The question addressed here is which share of In replaced by Al gives In6SbAs3P2 (Cm) a lattice parameter a of 17.79 Å, to within 0.06 Å. Runs are carried out with PET-MAD-S 1.6 in UPET. Runs may be carried out at 0, 16.7, 66.7, 83.3 and 100 %, and at no other settings.

Starting at 16.7 % yields 18.60 Å. The value is too high. With only one point there is no indication of direction, so a second run follows at 66.7 %, giving 18.03 Å.

Fitting a straight line to the last two results puts the target at roughly 88 %. The closest setting that can be used is 83.3 %, and it gives 17.80 Å. The target is reached to within tolerance, and the search ends.

The following table sets out all of the runs above, in the order in which they were performed.

| share replaced (%) | a (Å) |
|---|---|
| 16.7 | 18.60 |
| 66.7 | 18.03 |
| 83.3 | 17.80 |